## Searching films that contain oxygen for a wanted ionisation energy

The task is to find, among 10 films that contain oxygen, a crystal with an ionisation energy of 5.9 eV give or take 0.1 eV. We work through the candidates one by one, using PBE in the unnamed code. The table below gives the band gap for each candidate, taken from earlier calculations.

```json
[
  {"candidate": "TiO2(10-11)", "crystal structure": "P3_121", "film": "3.9 Å", "band gap (eV)": 2.64},
  {"candidate": "V2Cd2O7(110)", "crystal structure": "C2/m", "film": "11.1 Å", "band gap (eV)": 2.64},
  {"candidate": "HgSnCO(11-20)", "crystal structure": "R3m", "film": "14.5 Å", "band gap (eV)": 0.23},
  {"candidate": "KBrO3(11-20)", "crystal structure": "R3m", "film": "12.1 Å", "band gap (eV)": 4.30},
  {"candidate": "Li2VO3(010)", "crystal structure": "Cc", "film": "4.2 Å", "band gap (eV)": 0.25},
  {"candidate": "HfO2(100)", "crystal structure": "P4_2/nmc", "film": "7.2 Å", "band gap (eV)": 3.83},
  {"candidate": "SrCaTi2O6(100)", "crystal structure": "–", "film": "8 Å, O at the surface", "band gap (eV)": 2.43},
  {"candidate": "In2WO6(001)", "crystal structure": "P4_2/mnm", "film": "14.5 Å", "band gap (eV)": 1.27},
  {"candidate": "LiLa2RuO6(010)", "crystal structure": "P2_1/c", "film": "11.6 Å", "band gap (eV)": 0.47},
  {"candidate": "AgReO4(001)", "crystal structure": "I4_1/a", "film": "14.5 Å", "band gap (eV)": 2.44}
]
```

When choosing among films that contain oxygen, it helps that a larger band gap has mostly gone with a higher ionisation energy in earlier results for such crystals. We let this guide the search. Starting with KBrO3(11-20), we find an ionisation energy of 6.5 eV. The value lies above the target, so we turn to HfO2(100), whose band gap of 3.83 eV is smaller. It comes out at 5.9 eV. This is the crystal that meets the target, found after two runs.